### A target maximum zone-centre phonon frequency without LO shift among crystals of three elements

Out of 11 crystals of three elements, one with a maximum zone-centre phonon frequency without LO shift of 150.18 cm⁻¹ is sought, within 20.00 cm⁻¹. Each candidate is calculated in turn with PBE+D3(BJ) in Quantum ESPRESSO. Earlier calculations give the bulk modulus for each candidate, as listed below.

\begin{tabular}{lrr}
\hline
candidate & structure & bulk modulus (GPa) \\
\hline
Cs2HgSe & Heusler & 15 \\
Al4SeS3 & P3m1 & 34 \\
Sn2I3Br & P3m1 & 15 \\
GaSBr & Pmmn & 27 \\
GaBP2 & R3m & 109 \\
Ca2BrCl3 & P3m1 & 17 \\
GaInSe2 & R3m & 29 \\
LiInO2 & P4/nmm & 110 \\
Mg2IBr3 & P3m1 & 19 \\
SnSeS & P3m1 & 36 \\
In2SeS & R3m & 29 \\
\hline
\end{tabular}

In crystals of three elements, as earlier results show, the maximum zone-centre phonon frequency without LO shift mostly rises with the bulk modulus: a higher bulk modulus goes with a higher maximum zone-centre phonon frequency without LO shift. This guides the search.

First comes Al4SeS3, with a maximum zone-centre phonon frequency without LO shift of 490.77 cm⁻¹.

The result is above the target. A crystal with a lower bulk modulus is next, Sn2I3Br at 15 GPa, and it gives 154.05 cm⁻¹.

This crystal is the one that was looked for, and the search ends after two runs.